### Bulk modulus of Si (P6_3/mmc) as a function of biaxial strain in the (10-10) plane

Calculations with PBEsol in Quantum ESPRESSO are used to find the biaxial strain in the (10-10) plane at which the bulk modulus of Si (P6_3/mmc) comes to 85.5 GPa, allowing a deviation of 2.0 GPa. Only the settings -3, -1.5, 0, +1.5 and +3 % are accessible to calculation.

A first calculation at 0 % yields 93.5 GPa. Being too high, this value calls for a second run, since the direction of change cannot be inferred from one result. At -3 % the value is 110.4 GPa.

A linear estimate from the last two results places the target near +1.4 %. The run is therefore made at +1.5 %, the closest setting available, and yields 84.5 GPa. It agrees with the target of 85.5 GPa within the tolerance, which concludes the search.

The following table gives all runs in the order in which they were made.

```
strain (%),bulk modulus (GPa)
0,93.5
-3,110.4
1.5,84.5
```